The task in this entry is to find the pressure at which the density of MgGeO3 (R32) comes to 4.92 g/cm³, with a tolerance of 0.01 g/cm³. I use PBE in CP2K. For this question I am restricted to runs at 0, 2, 4 and 8 GPa.

I start at 2 GPa and obtain 4.76 g/cm³. The value so far is too low. Since pressure raises the density, I move to 8 GPa, which gives 4.92 g/cm³. This result lies close enough to 4.92 g/cm³, and the search ends after two runs.